Using VASP with r2SCAN, we locate the pressure at which ZnPbTe2 (R-3m) reaches a lattice parameter c of 21.453 Å to within 0.008 Å. The available settings are limited to 0, 0.5, 1 and 1.5 GPa.

Our starting point is 0 GPa, with a result of 21.613 Å. The current value is too high. Since pressure usually shortens the lattice parameters, the next run uses 0.5 GPa and gives 21.555 Å. A linear estimate from the last two runs places the target near 1.38 GPa. We run the closest available setting, 1.5 GPa, and obtain 21.452 Å. The result meets the target of 21.453 Å within the tolerance, so the search stops after three runs.